### On the shear strain between [11-20] and [1-100] required for a given minimum direct gap in Al3AsP2 (P3m1)

Using GPAW and TASK, a series of runs was performed on Al3AsP2 (P3m1) to locate the shear strain between [11-20] and [1-100] at which its minimum direct gap equals 3.41 eV within 0.01 eV. The crystal structures used here had previously been relaxed with PBEsol. The available settings are limited to 0, +1.12, +2.25 and +3.38 %.

The value obtained at 0 %, the starting point, is 3.52 eV.

With the first run at the outermost setting and its value too high, only settings on the opposite side are left to consider. The next run, at +2.25 %, gives 3.41 eV.

The value 3.41 eV obtained at +2.25 % satisfies the target, so no further runs are required.